**Finding the biaxial strain in the (001) plane that gives KCr2FeO8 (C2/m) a desired density**

Using SevenNet with SevenNet-l3i5, we looked for the biaxial strain in the (001) plane at which KCr2FeO8 (C2/m) attains a density of 2.752 g/cm³, accepting results within 0.006 g/cm³. Runs are available at -2, -1, 0, +1 and +2 % and at no other settings.

Our first calculation was done at 0 %. It yields 2.781 g/cm³.

The value so far is too high. Since stretching a crystal usually lowers its density, the next run moved to +1 %, which gave 2.752 g/cm³. This is within the tolerance of the target value, so the search ends here after two runs.